This section determines the biaxial strain in the (001) plane at which NaBr (rock salt) attains a maximum zone-centre phonon frequency without LO shift of 157.8 cm⁻¹, within 2.0 cm⁻¹, using PBEsol calculations carried out in GPAW 26.7.0. Calculations are available at 0, +1.5, +3 and +4.5 % and at no other settings.

A first calculation is made at +3 % and returns 153.7 cm⁻¹. The value falls short of the target, but one run alone does not reveal which way the setting should change. A second run at 0 % gives 136.3 cm⁻¹. Having gone in the wrong direction, the search continues on the opposite side at +4.5 %, where the result is 161.3 cm⁻¹. Both +3 % and +4.5 %, adjacent in the list of settings, give results on opposite sides of the target of 157.8 cm⁻¹, and neither is close enough. The nearer is +4.5 %, with 161.3 cm⁻¹. Interpolating linearly between them gives about +3.8 %.